Sought: the biaxial strain in the (10-10) plane at which Y2MnCrO6 (P-6m2) has a volume per atom of 12.731 Å³, within 0.030 Å³. Calculated with MACE-MPA-0 in MACE. Calculations can be run at -2.4, -1.2, 0, +1.2 and +2.4 % only.

First run at 0 %: 12.975 Å³. The value so far is too high. Since stretching a crystal usually gives it more volume, the next run uses -2.4 %, which gives 12.676 Å³. Between -2.4 % and 0 % the target is crossed. The run at -1.2 % gives 12.827 Å³. No setting meets the tolerance. The target of 12.731 Å³ lies between the results for the neighbouring settings -2.4 % and -1.2 %, but neither is close enough. The closer is -2.4 %, with 12.676 Å³. A straight line between the two reaches the target at about -2.0 %.